The hunt through crystals of space group P3m1 for a given mean nearest-neighbour distance

One by one, 9 crystals of space group P3m1 can be calculated with PBE+D3 in CP2K 2026.2. The question is which of them has a mean nearest-neighbour distance of 2.7281 Å, within 0.0200 Å. For each candidate, the table below gives its mean atomic mass, which is known beforehand.

```
candidate	mean atomic mass (u)
Sn3Se2S4	71.4
SiPbP2	74.3
Ge4SeS7	49.5
GaIn2Sb3	110.8
ZnCdSe2	83.9
In4Te2SeS	103.2
AlBAs2	46.9
GaInAsP	72.6
GaInBP3	48.0
```

Earlier results for crystals of space group P3m1 show that those with a higher mean atomic mass mostly have a larger mean nearest-neighbour distance. This guides the choice of the next candidate.

The first candidate is Sn3Se2S4, with a mean nearest-neighbour distance of 2.6501 Å.

The value is below the target, so the next choice is ZnCdSe2, with a higher mean atomic mass of 83.9 u, and it gives 2.5179 Å.

Contrary to the rule of thumb, ZnCdSe2 lands further from the target, a sign that mean atomic mass alone does not decide the outcome. We go on. Since the result is too low, the search turns to GaIn2Sb3, whose mean atomic mass is higher at 110.8 u. Its result is 2.7743 Å.

A straight-line estimate from the last two runs calls for a mean atomic mass of around 106.0 u. Next comes In4Te2SeS, the nearest remaining candidate at 103.2 u, which gives 2.7372 Å.

This is the crystal the search was looking for, found after four runs.